For LiZnP (half-Heusler), we look for the share of P replaced by As that brings the effective hole mass to 0.223 mₑ, within 0.006 mₑ. Each setting is calculated with PBE, using Quantum ESPRESSO. The available settings are 0, 25, 50, 75 and 100 %. Runs at other values are not possible.

The first run, at 75 %, gives 0.136 mₑ. This is too low, and one run does not show which way to go, so a second run is made at 100 %. It gives 0.102 mₑ. Drawing a straight line through the last two points puts the target near 11 %. We run at 0 %, the closest setting, and get 0.221 mₑ. This is within the tolerance, so the search stops here.